**Tuning the volume per atom of AlSb (zinc blende) by share of Sb replaced by P**

The question is at which share of Sb replaced by P the volume per atom of AlSb (zinc blende) reaches 25.9 Å³, within 0.4 Å³. I answer it with LDA calculations in CP2K. The protocol allows runs at 0, 25, 50, 75 and 100 % and at no other settings.

I begin with a run at 0 % and obtain 28.4 Å³. I began at the extreme setting of the range. That result was above the target, which leaves only the settings on one side. With 50 % I get 23.9 Å³.

A straight line through the last two runs reaches the target at about 28 %. The nearest available setting is 25 %, which gives 26.1 Å³. This is close enough to 25.9 Å³, so no further run is needed.